**Which biaxial strain in the (010) plane gives Ta5NbN6 (Cm) the required mean nearest-neighbour distance**

The task is to find the biaxial strain in the (010) plane at which the mean nearest-neighbour distance of Ta5NbN6 (Cm) reaches 2.1009 Å, within 0.0008 Å. PET-OMat-S calculations in UPET provide the answer. The setup permits calculations at -0.5, 0, +0.5 and +1 % and at no other settings.

A first calculation at 0 % returns 2.0902 Å.

The current result is too low, and stretching a crystal usually moves its atoms apart. The search therefore tries +1 % next and obtains 2.1012 Å.

This is close enough to 2.1009 Å to meet the tolerance, so no further runs follow.

Interpolation places exactly 2.1009 Å at about +0.973 %.